### Selection among crystals of three elements by elastic constant C11

This section describes a search among 11 crystals of three elements for one whose elastic constant C11 equals 125.43 GPa, within 20.00 GPa. Each candidate is calculated individually with MACE-MPA-0 in MACE 0.3.16.

Values of the mean nearest-neighbour distance from earlier calculations are available for each candidate and are shown in the table below.

```
candidate  structure  mean nearest-neighbour distance (Å)
VWN2           P-6m2                               2.1141
MgFeCo2       P4/mmm                               2.5000
Mg2ZnPt3        R-3m                               2.6593
ZnAl5O8        F-43m                               1.8933
Y4InN5          R-3m                               2.4291
HfSn3Se8       I-42m                               2.6772
GaCo2Re      Heusler                               2.5315
CoMoB          P-62m                               2.2281
Al2CuRh         P4mm                               2.5314
Sc5Al2N7        R-3m                               2.1848
TaCo4Mo        F-43m                               2.4901
```

Among crystals of three elements, a larger mean nearest-neighbour distance has mostly been found together with a lower elastic constant C11 in earlier results, and the search is directed accordingly.

Starting with Y4InN5, the result obtained is 299.42 GPa. Since the result exceeds the target, the next candidate should have a larger mean nearest-neighbour distance. HfSn3Se8, at 2.6772 Å, is selected and yields 55.55 GPa. Fitting a straight line to the last two points gives a mean nearest-neighbour distance of roughly 2.6061 Å for the target. Among the candidates left, Mg2ZnPt3, with 2.6593 Å, is closest. Its result is 203.15 GPa. No candidate remains to be evaluated within the expected interval. The results obtained and the selection rule place the mean nearest-neighbour distance of the wanted crystal between 2.6593 Å and 2.6772 Å, and no untried candidate lies there. The nearest value found was 55.55 GPa, for HfSn3Se8.